## Finding the biaxial strain in the (001) plane that gives Si3Ge2SnC2 (Cm) its target strain normal to the plane

The question for Si3Ge2SnC2 (Cm) is at which biaxial strain in the (001) plane its strain normal to the plane reaches −0.599 %, within 0.070 %. We are answering it with PET-OMat-S calculations in UPET. We can carry out the calculations at -1, -0.5, +0.5 and +1 %, and at no other settings.

We started at −1 % and got 0.767 %. Our current value is too high, and a crystal that is stretched in a plane usually gets thinner across it. That tells us which side to search, so the next setting was −0.5 %, giving 0.410 %. A linear estimate from the last two runs points to about +0.91 %. The nearest available setting is +1 %, and it gives −0.565 %. This is close enough to the target of −0.599 %, and we stop after three runs.